# Finding the biaxial strain in the (010) plane that gives Al2GaInN4 (Pm) the wanted minimum direct gap

To find the biaxial strain in the (010) plane that brings the minimum direct gap of Al2GaInN4 (Pm) to 1.99 eV, within a tolerance of 0.03 eV, a sequence of PBE calculations was run with SIESTA. Structural relaxation preceded the calculations and was performed with PBEsol. In practice this question can only be addressed at -2.4, -1.2, 0, +1.2 and +2.4 %, since these are the only settings at which runs are possible.

The first run, at 0 %, gives 1.80 eV.

This value is too low, and since a single run cannot show which direction to take, a second run is made at +1.2 %, giving 1.61 eV.

Linear estimation from the two most recent results places the target near -1.2 %. The closest setting on offer is -1.2 %, where the result is 1.98 eV.

This value is within the tolerance of the target, so no further runs were needed, and the search was complete after three runs.

Taken together, these calculations are summarized below in the order in which they were made.

| strain (%) | minimum direct gap (eV) |
|---|---|
| 0 | 1.80 |
| 1.2 | 1.61 |
| -1.2 | 1.98 |